# Locating the share of Fe replaced by Co at which TiFe (CsCl type) reaches a target mean nearest-neighbour distance

Search over share of Fe replaced by Co for TiFe (CsCl type). Goal: mean nearest-neighbour distance 2.585 Å ± 0.001 Å. Each run uses PBE in the unnamed plane-wave code. The available settings are limited to 0, 25, 50, 75 and 100 %.

The search begins at 75 %, with a result of 2.579 Å.
Since the value is too low and a single run gives no direction, the next run is at 100 %. Result: 2.585 Å.
This is within tolerance. The search ends.